Which of 15 crystals that contain gallium has an elastic constant C33 of 74 GPa, within 10 GPa? The elastic constant C33 is calculated with SevenNet-0 in SevenNet, one candidate at a time. From earlier calculations, the mean nearest-neighbour distance of every candidate is already known.

```
candidate,structure,mean nearest-neighbour distance (Å)
Hf2GaC,P6_3/mmc,2.449
Al2GaBN4,P3m1,1.782
AlGa2In2As5,R3m,2.522
Lu2GaInO6,P-6m2,2.071
GaIn4Sb3As2,I-4m2,2.734
Y3GaO6,R3,2.119
Li2GaBC2,P-6m2,1.980
Sc3GaN4,P4/mmm,2.189
GaAuSn2O6,R3,2.076
Al2Ga4Sb3P3,P-4m2,2.473
Ga2In3As3N2,R3m,2.291
Al3GaIn2P6,P31m,2.409
Ga2In3Sb2As3,R3m,2.627
GaAlAs2,I-42d,2.481
Mg2GaIn3O8,R-3m,2.071
```

The choice rests on earlier results for crystals that contain gallium, in which a larger mean nearest-neighbour distance mostly comes with a lower elastic constant C33.

Calculated first, Al3GaIn2P6 gives an elastic constant C33 of 134 GPa. Since the value is too high, GaAlAs2 follows, with its larger mean nearest-neighbour distance of 2.481 Å. The result is 92 GPa. Linear estimate from the last two results: a mean nearest-neighbour distance of about 2.512 Å. The closest remaining candidate is AlGa2In2As5, at 2.522 Å, giving 88 GPa. That is too high, so a crystal with a larger mean nearest-neighbour distance comes next: Ga2In3Sb2As3, with 2.627 Å. It gives 73 GPa. It is therefore the crystal that was sought, and no further candidates need checking.